**Which of the crystals that contain selenium has the wanted minimum direct gap**

The minimum direct gap is to be 0.51 eV, within 0.04 eV, for one of 13 crystals that contain selenium. Candidates are calculated singly with rev-vdW-DF2, using Quantum ESPRESSO. The following table lists the mean nearest-neighbour distance for each candidate, taken from earlier calculations.

| candidate | mean nearest-neighbour distance (Å) |
|---|---|
| GaInSeS (P6_3mc) | 2.515 |
| Mo4TeSe7 (Cm) | 2.553 |
| Pb2SeS (P4/mmm) | 3.033 |
| InSe (P-6m2) | 2.671 |
| ScAlSe3 (P3m1) | 2.480 |
| HfSeS (P-3m1) | 2.586 |
| RuSe2 (Pa-3) | 2.480 |
| Bi2Se3 (R-3m) | 2.920 |
| ZrHf3Se8 (C2/m) | 2.680 |
| AgBiP2Se6 (R-3) | 2.352 |
| Sn2TeSe (P2_1/m) | 2.862 |
| ZrSnSe2S2 (P3m1) | 2.638 |
| Pt2SeS3 (P3m1) | 2.428 |

Earlier results for crystals that contain selenium show that those with a larger mean nearest-neighbour distance mostly have a smaller minimum direct gap. This guides the choice. We begin with HfSeS, which gives 1.49 eV. Since the value exceeds the target, we choose a larger mean nearest-neighbour distance: Pb2SeS (3.033 Å), which gives 0.26 eV. A linear estimate from the last two results gives a mean nearest-neighbour distance of roughly 2.942 Å. The closest remaining candidate is Bi2Se3, at 2.920 Å, which gives 0.19 eV. The result for Bi2Se3 moved away from the target, against the rule of thumb, so the mean nearest-neighbour distance is not all that counts. The search continues. Since the value falls short of the target, we choose a smaller mean nearest-neighbour distance: ZrHf3Se8 (2.680 Å), which gives 0.54 eV. That matches the target within the tolerance, and the search is complete after four runs.